Calculations with MS2 in GPAW, one candidate at a time, should find which of 12 single layers has an electron affinity of 4.86 eV within 0.07 eV. Before these calculations, the crystal structures were relaxed with PBE.

The table below lists the band gap of every candidate, taken from earlier calculations.

```
candidate   band gap (eV)
Ge4Se3S             1.322
As2Se3              0.825
PbO                 2.676
GeBiSbSe4           0.908
BiSb5Te9            0.720
PtSe2               1.513
Bi2Se3              1.008
HfSe2               0.803
Sb2Se3              0.658
CrMoGe2Te6          0.353
CrGeTe3             0.508
Y2Se3               2.405
```

The choice follows a trend from earlier results for single layers: those with a larger band gap mostly have a smaller electron affinity.

The first candidate, BiSb5Te9, gives 4.45 eV. The result lies below the target. We therefore turn to CrMoGe2Te6, whose band gap of 0.353 eV is smaller, and obtain 4.89 eV. With this result, the search has found the crystal it needs.